The task is to find the biaxial strain in the (010) plane at which Mg2ZnO3 (Immm) has a minimum direct gap of 3.22 eV, to within 0.02 eV. The calculations use PBE+D3 in GPAW. The structures were not relaxed with the same method: that step was done earlier with PBE. Only the following settings are available for runs: -2, -1, 0, +1 and +2 %.

The run at 0 % comes first and gives 3.33 eV. The first value lies above the target. To learn which way to move, we add a run at −1 %, giving 3.41 eV. The linear estimate from the last two runs is about +1.4 %. The nearest setting we can use is +1 %, and it yields 3.21 eV. That is within the tolerance, and the search is complete.